The volume per atom of Se (P3_121) should come to 24.60 Å³, within 0.04 Å³. The question is which biaxial strain in the (0001) plane achieves this. Runs with SevenNet-l3i5+D3(BJ) in SevenNet are used to find out. Only -2.4, -1.6, -0.8 and 0 % can be used. Other settings are not available for runs.

The search starts at 0 %. The result is 25.33 Å³. So far the result is too high. Since stretching a crystal usually gives it more volume, the search moves to −1.6 %. That run gives 24.84 Å³. The last two runs suggest, on a straight line, a setting of about −2.38 %. The nearest available one is −2.4 %. At −2.4 %, the value is 24.59 Å³. This is within the tolerance. The search ends.